We want to find the biaxial strain in the (001) plane that brings the minimum direct gap of Ga2TeSe (Ima2) to 0.680 eV, with a tolerance of 0.009 eV, using HSE06 calculations in VASP 6.6.1. Only the settings -1.5, 0, +1.5 and +3 % are open to calculation, so the search proceeds over this list alone.

Our first run is made at 0 %, and it gives 0.514 eV. That lies too low, but with only one result we cannot yet tell which way to move. A second run at +1.5 % gives 0.568 eV. We are closer but not yet there, so we continue in the same direction to +3 %, where we find 0.682 eV. The run at +3 % gives 0.682 eV, which is close enough to 0.680 eV, so the search ends after three runs. By interpolation between the runs, the exact target of 0.680 eV corresponds to about +2.97 %.